Finding the right shear strain between [11-20] and [0001] for a chosen minimum direct gap in InP (wurtzite)

At which shear strain between [11-20] and [0001] does the minimum direct gap of InP (wurtzite) reach 1.34 eV, give or take 0.01 eV? Calculations with HSE06 in the unnamed plane-wave code can answer that. Runs are possible at 0, +1.5, +3 and +4.5 %, and at no other settings.

The first run, at 0 %, gives 1.44 eV. The opening run sat at one end of the range of settings, and its value was too high. With only one direction left to explore, we move to +3 %, which produces 1.38 eV. On a straight line through the last two points, the target sits at about +5.0 %. The closest setting available is +4.5 %, with a result of 1.34 eV. This is close enough to the target of 1.34 eV, and the search stops.

Here is the full list of runs, set out in the order in which they were made.

```
strain (%)  minimum direct gap (eV)
0                              1.44
3                              1.38
4.5                            1.34
```